We looked for a crystal among 16 crystals of space group P4mm that contain niobium whose bulk modulus is 164.73 GPa, within 6.00 GPa, calculating one candidate at a time using PBEsol in the unnamed plane-wave code.

For reference, here is the formation energy of every candidate, taken from previous calculations.

| candidate | formation energy (eV/atom) |
|---|---|
| TiTaNbRu3 | -0.4206 |
| NbAlPtRu | -0.6530 |
| NbCuPtRu | -0.2923 |
| ZrTaNb2N4 | -1.3281 |
| NbAlCuRh | -0.4526 |
| ZrTi2NbN4 | -1.6979 |
| HfTaNbRu3 | -0.3991 |
| TiTaNb2 | 0.0339 |
| HfTaNb2N4 | -1.3220 |
| TiTaNb2N4 | -1.3414 |
| NbAlNiRu | -0.4117 |
| Nb2W2CN | -0.6108 |
| Nb2Cr2CN | -0.6365 |
| TaNbRu3W | -0.0909 |
| ZrTaNbRu3 | -0.3598 |
| NbAlCoCu | -0.2688 |

Earlier results for crystals of space group P4mm that contain niobium show that those with a higher formation energy mostly have a lower bulk modulus. This guides the choice of the next candidate.

A first calculation for Nb2Cr2CN yields a bulk modulus of 298.41 GPa.

Too high, so we looked for a higher formation energy. The choice is TiTaNb2, whose formation energy is 0.0339 eV/atom, and the result is 166.53 GPa.

This crystal meets the target of 164.73 GPa and is the one we wanted. The search took two runs.